## Finding the strain along [0001] under uniaxial stress that gives Zn2Cd2SeS3 (R3m) a set minimum direct gap

The strain along [0001] under uniaxial stress is sought at which the minimum direct gap of Zn2Cd2SeS3 (R3m) comes to 1.311 eV (tolerance 0.020 eV). Method: r2SCANh in VASP. The geometries come from an earlier relaxation with r2SCAN. The available settings are -1.5, 0, +1.5 and +3 %, and no others.

The first run, at -1.5 %, gives 1.626 eV.

With the extreme setting the value is too high, which leaves settings on one side only. +1.5 % comes next and gives 1.423 eV.

A straight line through the last two runs reaches the target near +3.2 %. The nearest available setting, +3 %, gives 1.300 eV.

This lies within the tolerance. Done after three runs.